This section determines which biaxial strain in the (110) plane brings the minimum direct gap of GaAl3N4 (P-4m2) to 3.934 eV within 0.009 eV, using r2SCAN in VASP 6.6.1. Calculations are available only at -3.6, -2.4, -1.2 and 0 %.

The search starts at -1.2 %, where the result is 3.877 eV. The result lies below the target. To find out which way to move, a second run is made at -2.4 %, giving 3.818 eV. A straight line through the previous two results crosses the target at about 0.0 %. Taking the nearest available setting, 0 %, yields 3.938 eV. The result is close enough to 3.934 eV to lie within the tolerance, so the search stops here.

For reference, the runs described above are listed below in the sequence in which they were made.

\begin{tabular}{lr}
\hline
strain (\%) & minimum direct gap (eV) \\
\hline
-1.2 & 3.877 \\
-2.4 & 3.818 \\
0 & 3.938 \\
\hline
\end{tabular}